## Screening crystals of four elements by maximum zone-centre phonon frequency without LO shift

The search covers 12 crystals of four elements. The goal is a maximum zone-centre phonon frequency without LO shift of 440.9 cm⁻¹ within 20.0 cm⁻¹, calculated for each candidate in turn with PBE in VASP 6.6.1. The following table shows, for each candidate, the volume per atom that earlier calculations report.

\begin{tabular}{lrr}
\hline
candidate & structure & volume per atom (Å³) \\
\hline
CaSc2SnO6 & R-3 & 13.549 \\
PdPtBiSb & P3m1 & 22.393 \\
SrLi4TeC & R3m & 18.144 \\
GaIn4As3P2 & Imm2 & 27.144 \\
ScTaPb2O6 & P4/mmm & 13.785 \\
CsLi6BiO6 & R-3m & 11.555 \\
La2MgTiO6 & R-3 & 12.397 \\
Al2InP2N & P3m1 & 18.967 \\
Ca2Li2SbAs & Pmm2 & 23.870 \\
YSc3In3N7 & I4mm & 12.693 \\
AlGaBiSb & R3m & 31.715 \\
Zn2Cd2TeSe3 & Fmm2 & 28.026 \\
\hline
\end{tabular}

We pick candidates with a simple rule that holds for crystals of four elements: a larger volume per atom usually comes with a lower maximum zone-centre phonon frequency without LO shift. The first candidate is Al2InP2N, and its maximum zone-centre phonon frequency without LO shift comes out as 512.6 cm⁻¹. That is too high, so the next candidate has a larger volume per atom: Ca2Li2SbAs, with 23.870 Å³. It gives 434.3 cm⁻¹. Ca2Li2SbAs yields 434.3 cm⁻¹ and meets the target. This takes two runs in total.